# Matching a target band gap within crystals that contain indium

Among 11 crystals that contain indium we look for a crystal whose band gap is 1.53 eV to within 0.10 eV. Each candidate is calculated separately with HSE06@PBE, using GPAW. The crystal structures were relaxed beforehand with PBE.

The mean atomic mass of each candidate is known beforehand. The values are:

```
candidate            mean atomic mass (u)
Cs2InAuCl6 (Pmn2_1)                 79.03
ZnGaInTe4 (I-4)                    108.62
LaIn2BO6 (R32)                      47.54
CsHf2InO6 (P4/mmm)                  70.07
Ga3In3WO12 (R3)                     48.92
AlGa2In3AsP5 (P1)                   61.72
HfZnIn2O6 (R-3)                     56.95
YAl2InO6 (R3)                       35.37
Ca2TaInO6 (P4/mmm)                  47.19
Al3Ga3In2N8 (Pm)                    39.49
Al5GaIn2O12 (P1)                    31.31
```

For crystals that contain indium, earlier results suggest that a higher mean atomic mass usually comes with a smaller band gap, so the choice follows that trend.

The calculation for Al5GaIn2O12, the first candidate, gives a band gap of 4.56 eV. The last value is too high. Choosing a higher mean atomic mass leads to CsHf2InO6, with a mean atomic mass of 70.07 u, which gives 1.28 eV. Linear estimate from the last two results: the target should lie at a mean atomic mass near 67.12 u. The closest remaining candidate is AlGa2In3AsP5, with 61.72 u. Its result is 1.44 eV. Its result lies within the tolerance, so this is the crystal that was looked for.